Target: density of Y6AlInN8 (C2/m) equal to 6.118 g/cm³ ± 0.004 g/cm³, varying the strain along [100] under uniaxial stress. Method: PET-OMAD-S, run in UPET 0.3.1. Only the settings -0.75, 0, +0.75 and +1.5 % can be computed.

A first calculation at 0 % returns 6.147 g/cm³.

It is known that stretching a crystal usually lowers its density. With the present value too high, the next run uses +1.5 % and gives 6.094 g/cm³.

Assuming a straight line through the last two results, the target lies near +0.82 %. The run is made at the closest available setting, +0.75 %, and gives 6.121 g/cm³.

With this result the target of 6.118 g/cm³ is reached within the tolerance, and the search stops.